## Matching a desired change in volume per atom within point defects in crystals that contain sulfur

Among 15 point defects in crystals that contain sulfur, we look for one with a change in volume per atom of -6.9 % within 0.2 %. The change in volume per atom is calculated for one candidate at a time with PBEsol in VASP. Earlier calculations provide the distance to the site's neighbours for every candidate. The following table collects these values.

| candidate | crystal structure | defect | mean distance to neighbours (Å) |
|---|---|---|---|
| Zn3Cd3Se2S4 | P3m1 | Ga-doped, cell of 36 atoms | 2.4596 |
| Cd8SeS7 | Cmmm | Sb-doped, cell of 32 atoms | 2.8553 |
| CoCu2SnS4 | I-42m | Mn-doped, cell of 32 atoms | 2.3281 |
| Zr2CS | P6_3/mmc | Sc-doped, cell of 32 atoms | 2.3167 |
| Y2MgS4 | spinel | Pb-doped, cell of 28 atoms | 2.7957 |
| Na2Cd3S4 | P-43m | Pt-doped, cell of 36 atoms | 2.3956 |
| Li3NbS4 | P-43m | Cu-doped, cell of 32 atoms | 2.3271 |
| KLaSiS4 | P2_1/m | 6.25% Cl | 2.2540 |
| Hf2SN2 | P6_3/mmc | P-doped, cell of 30 atoms | 2.9299 |
| CoSbS | Pmn2_1 | Bi-doped, cell of 24 atoms | 2.5551 |
| PdSeS | P2_12_12_1 | 12.5% N | 2.0253 |
| InPS4 | I-4 | Zn-doped, cell of 30 atoms | 2.3385 |
| NaLuS2 | R-3m | As-doped, cell of 28 atoms | 2.8381 |
| SnPb4S5 | I4/mmm | 25% Bi | 2.9137 |
| Cd3HgSeS3 | R3m | Ga-doped, cell of 32 atoms | 2.3828 |

For point defects in crystals that contain sulfur, earlier results link the distance to the site's neighbours to the change in volume per atom. Those with a larger distance to the site's neighbours mostly have a larger change in volume per atom. The search makes use of this trend.

Starting with Pt-doped Na2Cd3S4, the result is -2.2 %. This result is too high, so the next candidate should have a smaller distance to the site's neighbours. It is PdSeS with 12.5% N, with a distance to the site's neighbours of 2.0253 Å, and gives -6.8 %. The result agrees with the target of -6.9 % within the tolerance. This crystal is the one looked for.